Among 12 crystals that contain germanium, one with an effective electron mass of 0.67 mₑ (tolerance 0.02 mₑ) is sought. The effective electron mass is calculated candidate by candidate using r2SCAN in VASP. All structures used here had previously been relaxed with PBEsol.

Earlier calculations give the following minimum direct gap for the candidates:

<table>
<tr><th>candidate</th><th>structure</th><th>minimum direct gap (eV)</th></tr>
<tr><td>KNaGeF6</td><td>F-43m</td><td>6.9</td></tr>
<tr><td>Si4Ge5Sn</td><td>Cm</td><td>0.8</td></tr>
<tr><td>Hf2GeO6</td><td>C222</td><td>5.0</td></tr>
<tr><td>Si9Ge</td><td>Cm</td><td>1.1</td></tr>
<tr><td>Si9Ge</td><td>I-4m2</td><td>0.7</td></tr>
<tr><td>HfPtGe</td><td>half-Heusler</td><td>1.7</td></tr>
<tr><td>SiGe2SnO8</td><td>P2/m</td><td>2.5</td></tr>
<tr><td>Si2GeSnO8</td><td>Pm</td><td>3.0</td></tr>
<tr><td>Ge4SnTe4S</td><td>R3m</td><td>0.5</td></tr>
<tr><td>Si3GeSn2</td><td>Imm2</td><td>0.4</td></tr>
<tr><td>Si2GeSnO8</td><td>P1</td><td>3.8</td></tr>
<tr><td>MgGa2GeN4</td><td>I-4</td><td>2.5</td></tr>
</table>

Among crystals that contain germanium, a larger minimum direct gap has mostly gone with a larger effective electron mass in earlier results. The search uses this to pick the next candidate.

1. The first calculation, for SiGe2SnO8, gives an effective electron mass of 0.28 mₑ.
2. Since this lies below the target, the next candidate is Hf2GeO6, with a larger minimum direct gap of 5.0 eV. It gives 0.62 mₑ.
3. The result falls short of the target, so a crystal with a larger minimum direct gap is needed. KNaGeF6, with 6.9 eV, gives 0.68 mₑ.

This is the crystal being sought, so the search ends here.